## Finding a target phonon-limited resistivity at 300 K within crystals of two elements

I look among 10 crystals of two elements for one with a phonon-limited resistivity at 300 K of 21.3 μΩ cm within 0.5 μΩ cm, calculating each candidate in turn with r2SCAN in the unnamed plane-wave code.

From earlier calculations, I already have the Fermi velocity for every candidate:

```
candidate,structure,mean Fermi velocity (×10⁵ m/s)
LuB2,P6/mmm,7.269
CuAu3,Cmmm,11.434
LiLu,CsCl type,3.752
AgAu3,P-3m1,13.426
TaAs2,I4/mmm,9.304
Pt3Ru,P4/mmm,3.769
LuH2,fluorite,7.690
Al3Ag,P-3m1,11.036
WP,WC type,7.037
ScH2,fluorite,5.921
```

In earlier results for crystals of two elements, the phonon-limited resistivity at 300 K mostly falls as the Fermi velocity rises, so a higher Fermi velocity points to a lower phonon-limited resistivity at 300 K. I picked candidates on that basis.

My first calculation is for LuH2 and gives 14.0 μΩ cm. Too low, so next comes LiLu with a lower Fermi velocity of 3.752 ×10⁵ m/s, giving 21.4 μΩ cm. The search ends with LiLu, which gives 21.4 μΩ cm, after two runs.